Using r2SCAN in VASP 6.6.1, I searched for the pressure at which Th2BiN2 (I4/mmm) has a lattice parameter c of 13.9240 Å, with a tolerance of 0.0200 Å. In practice, runs were possible at the following settings and no others: 0, 1, 2 and 4 GPa.

The first run, at 0 GPa, gives 14.1290 Å. It is known that pressure usually shortens the lattice parameters. As the result up to this point was too high, this pointed towards 2 GPa, which gave 13.9251 Å. As this falls within the tolerance, no further runs were needed.